### Which of the point defects in crystals that contain zirconium meets a set change in volume per atom

The goal is a change in volume per atom of -2.57 %, within 0.20 %, among 15 point defects in crystals that contain zirconium. Each candidate is calculated in turn, using r2SCAN+D3(BJ) in GPAW.

Earlier calculations give the distance to the site's neighbours of each candidate, listed below.

```
candidate	crystal structure	defect	mean distance to neighbours (Å)
ZrHfTe2Se2	P-3m1	In-doped, cell of 24 atoms	2.937
ZrHfTa2Te8	P2/m	Nb-doped, cell of 24 atoms	2.820
ZrTiPt2Te8	P2/m	12.5% Bi	2.768
ZrSnSe4	P-3m1	Ga-doped, cell of 24 atoms	2.622
ZrTiSeS3	P3m1	Hf-doped, cell of 24 atoms	2.526
ZrSn3Se8	P-3m1	12.5% I	3.063
ZrHf4S10	C2/m	10% As	2.706
ZrO2	CdI2 type	16.7% N	2.188
ZrPtTeSe3	P3m1	Bi-doped, cell of 24 atoms	2.732
ZrHfSe2S2	P-3m1	V-doped, cell of 24 atoms	2.467
ZrCl3	P6_3/mcm	25% Hf	2.508
ZrSnSeS3	P3m1	Cl-doped, cell of 24 atoms	2.760
ZrMoS4	P-6m2	Br-doped, cell of 24 atoms	2.642
ZrHfS4	P-3m1	Sb-doped, cell of 24 atoms	2.931
ZrHf2SeS5	P3m1	I-doped, cell of 36 atoms	2.933
```

The choice is guided by earlier results for point defects in crystals that contain zirconium: where the distance to the site's neighbours is larger, the change in volume per atom is mostly larger as well.

For ZrHf4S10 with 10% As, the first candidate, the result is -0.48 %.

With the result too high, we turn to Hf-doped ZrTiSeS3, which has a smaller distance to the site's neighbours (2.526 Å). Result: -0.12 %.

Contrary to the rule of thumb, Hf-doped ZrTiSeS3 moved further from the target. Distance to the site's neighbours alone does not decide the outcome, and we carry on. With the result too high, we turn to V-doped ZrHfSe2S2, which has a smaller distance to the site's neighbours (2.467 Å). Result: -2.70 %.

The search is therefore over: this crystal meets -2.57 %.